Runs with PBE in FLEUR MaX-R8.1 determine at which biaxial strain in the (001) plane the minimum direct gap of ZnS (zinc blende) equals 2.03 eV, within 0.01 eV. The crystal structures come from a prior relaxation with PBEsol. We can run calculations only at 0, +0.8, +1.6 and +2.4 %.

The first run, at 0 %, gives 2.22 eV. The first run uses a setting at the end of the available range and gives a value that is too high. Only settings on one side remain, so the next run uses +0.8 %, which gives 2.16 eV.

A straight line through the last two runs reaches the target at about +2.53 %. The nearest available setting is +2.4 %, which gives 2.03 eV. This value falls within the tolerance, and the search concludes.